I look among 8 crystals of two elements for one with a bulk modulus of 225.2 GPa, to within 6.0 GPa. Each candidate is calculated in turn with Tersoff in LAMMPS. The mean nearest-neighbour distance of every candidate is known from earlier calculations. I list them here.

| candidate | structure | mean nearest-neighbour distance (Å) |
|---|---|---|
| SiGe | Pmm2 | 2.3817 |
| SiC | P6_3mc | 1.8710 |
| ZnO | zinc blende | 1.9712 |
| SiGe | zinc blende | 2.3996 |
| SiGe | Cm | 2.3791 |
| SiC | wurtzite | 1.8876 |
| SiGe7 | Amm2 | 2.4253 |
| SiC3 | Imm2 | 1.6231 |

Among crystals of two elements, a larger mean nearest-neighbour distance has mostly gone with a lower bulk modulus in earlier results, so I let the mean nearest-neighbour distance guide my choice.

First candidate: SiGe (zinc blende). Its bulk modulus comes out as 86.3 GPa.

The result is too low. Next is ZnO, with a mean nearest-neighbour distance of 1.9712 Å, which is smaller. It gives 145.7 GPa.

Too low, so next a crystal with a smaller mean nearest-neighbour distance: SiC (P6_3mc), at 1.8710 Å. It gives 224.3 GPa.

This is the crystal I was looking for, and the search ends after three runs.